Using VASP with LAK, I determine at which biaxial strain in the (001) plane the band gap of Ba3HfTi2O9 (Pmm2) is 2.772 eV, to within 0.007 eV. I took the crystal structures from a previous relaxation with r2SCAN. The protocol allows runs at -0.8, 0, +0.8 and +1.6 % and at no other settings.

The first run, at +0.8 %, gives 2.678 eV. The result falls short of the target. To see which way to move, I make a second run at -0.8 %, which gives 2.773 eV. The result lies within the tolerance. I end the search after two runs.